At which strain along [110] under uniaxial stress does the uniaxial stress of BeSe (zinc blende) reach 1.4 GPa, within 0.3 GPa? LDA calculations in GPAW 26.7.0 are used to find out. Only -2, -1, +1 and +2 % can be used as settings for the runs.

At -1 %, the first calculation yields -1.5 GPa.

The value so far is too low. Since more stretching needs more tensile stress, the next run uses +1 %, which gives 1.4 GPa. The tolerance is met, and the search concludes.